Target: density equal to 8.15 g/cm³ within 0.10 g/cm³, among 14 crystals of space group P4/mmm that contain oxygen. Method SevenNet-l3i5, code SevenNet 0.13.0, one candidate per run. Candidates with their known mean atomic mass:

```
candidate   mean atomic mass (u)
TaNbO4F2                      47
ZrPbSeO2                      82
Ca2NiCuO6                     30
SrHf2SnO6                     66
TiNbPb2O6                     65
ZrTaPb2O6                     78
LuYAl2O6                      41
LiLaTa2O6                     60
BaSrTa2O6                     68
Ba2SrZr3O9                    52
CaRuTeO2                      60
TaO2F                         58
Mn2ZnCdO4                     44
SrCaTi2O6                     32
```

The choice is guided by earlier results for crystals of space group P4/mmm that contain oxygen, where a higher mean atomic mass mostly came with a higher density.

The calculated density of LiLaTa2O6, the first candidate, is 7.63 g/cm³. Too low, so next a crystal with a higher mean atomic mass: SrHf2SnO6 (66 u), which gives 7.71 g/cm³. The result is too low. BaSrTa2O6, whose mean atomic mass is 68 u and so higher, gives 8.23 g/cm³. This crystal meets the target within the tolerance. Total: three runs.